This section follows a search for the share of Ga replaced by Al that brings the lattice parameter a of Ga6SbAs3P2 (Cm) to 14.9148 Å, with a tolerance of 0.0020 Å, based on PET-MAD-S 1.6 runs in UPET. Runs are available at 0, 33.3, 50, 83.3 and 100 % and at no other settings, which means the setting in question can only be one of these.

The initial run is made at 0 % and gives 14.9034 Å. The first run sat at one end of the available settings, and its value came out too low. That left settings on one side only, so the search moved to 33.3 %, which gave 14.9048 Å.

Continuing in the same direction, the next run at 50 % gives 14.9136 Å. This satisfies the tolerance, and the search is complete.